The question here is which share of S replaced by Se gives HfS2 (single layer) a lattice parameter a of 3.596 Å, within 0.005 Å. I calculated it with PET-OMAD-S in UPET. Runs are possible at 0, 25, 50, 75 and 100 % and at no other settings.

Starting at 50 %, I get 3.645 Å.

That is too high, and one run does not show which way to go, so I tried 0 %. It gives 3.599 Å. That is close enough to 3.596 Å, so I ended the search here.